# Selecting one of the films that contain antimony by its surface energy

We search 15 films that contain antimony for a surface energy of 0.89 J/m², within 0.04 J/m². Each candidate is calculated in turn with PET-OMat-S+D3(BJ) in UPET 0.3.1.

The table below lists the mean nearest-neighbour distance of each candidate from earlier calculations.

```
candidate           crystal structure    film  mean nearest-neighbour distance (Å)
Ga3Sb2As(100)                   I-4m2   8.5 Å                               2.5637
GaInSbAs(11-20)                   R3m   6.5 Å                               2.5583
In2SbAs(11-20)                   P3m1   6.7 Å                               2.7012
CdSnSbP(11-20)                    R3m   8.7 Å                               2.5770
NaSbTe2(11-20)                   R-3m   4.4 Å                               2.8667
AlIn4Sb3As2(11-20)                R3m   9.0 Å                               2.6759
Al5Sb2P3(100)                   I-4m2   6.1 Å                               2.4186
GaIn2Sb3(100)                   I-4m2   6.8 Å                               2.7684
MgSb2O6(100)                 P4_2/mnm   9.5 Å                               1.9797
GaAlSb2(11-20)                    R3m   4.4 Å                               2.6332
GaIn2SbAs2(010)                  Imm2  12.9 Å                               2.5715
InBSbP(11-20)                    P3m1   7.8 Å                               2.1597
SrSb2O6(11-20)                  P-31m  10.7 Å                               2.0316
LaZnSbO(100)                   P4/nmm   6.3 Å                               2.4633
Al6SbAs5(10-10)                  P31m   6.1 Å                               2.4536
```

For films that contain antimony, a larger mean nearest-neighbour distance mostly goes with a lower surface energy. The choice of candidate follows this.

1. A first calculation on SrSb2O6(11-20) gives 1.41 J/m².
2. The result exceeds the target. We move to Al6SbAs5(10-10), with a larger mean nearest-neighbour distance of 2.4536 Å, and get 0.87 J/m².

This crystal is the one that was looked for.